Which of 10 crystals that contain aluminium has a band gap of 5.78 eV, within 0.10 eV? We calculate the band gap for one candidate at a time with AM05 in SIESTA 5.4.2. A relaxation with PBE precedes these calculations and supplies the crystal structures.

The mean atomic mass of each candidate is already known and appears in the table below.

```
candidate	mean atomic mass (u)
Al2O3 (R-3c)	20
NbAlO4 (P-4m2)	31
ZnAl4Pd (I422)	47
Al4Ga4As3PN4 (R3m)	44
AlGaPN (R3m)	35
Al4GeO8 (C2/m)	24
VAlO4 (Cmmm)	24
Al2GaBN4 (I-42m)	24
Al3SbAsP (P3m1)	51
AlAuPt10P2 (Pmmm)	160
```

Among crystals that contain aluminium, a higher mean atomic mass mostly goes with a smaller band gap, according to earlier results. The search uses this to choose among the candidates.

A calculation on Al4GeO8 opens the search and returns 3.54 eV. This is too low, so the next candidate has a lower mean atomic mass: Al2O3, at 20 u. It gives 5.78 eV. This crystal matches the target of 5.78 eV, so no further candidate is needed.